# A crystal with a given density of states near the Fermi level among crystals that contain tantalum

Task: find which of 10 crystals that contain tantalum has a density of states near the Fermi level of 0.36 states/eV per atom within 0.03 states/eV per atom, calculating the density of states near the Fermi level with r2SCAN in VASP for one candidate at a time.

Mean nearest-neighbour distance for each candidate, from earlier calculations:

| candidate | mean nearest-neighbour distance (Å) |
|---|---|
| KTaSe3 (cubic perovskite) | 2.753 |
| TaNb4N5 (C2/m) | 2.165 |
| TaNbMo3 (R3m) | 2.745 |
| Ta3SiC4 (P-43m) | 1.984 |
| Ta3Al (P6_3/mmc) | 2.884 |
| TaMoC2 (P4/mmm) | 2.204 |
| TaPt (CsCl type) | 2.797 |
| ZrTaSiC (R3m) | 2.350 |
| Ti3TaC4 (Pm-3m) | 2.185 |
| TaRuWMo (F-43m) | 2.729 |

The choice is guided by earlier results for crystals that contain tantalum: a larger mean nearest-neighbour distance mostly means a higher density of states near the Fermi level.

1. ZrTaSiC comes first and yields 0.65 states/eV per atom.
2. Too high, hence TaNb4N5, with mean nearest-neighbour distance 2.165 Å, which is smaller. It gives 0.34 states/eV per atom.

So this crystal is the one sought.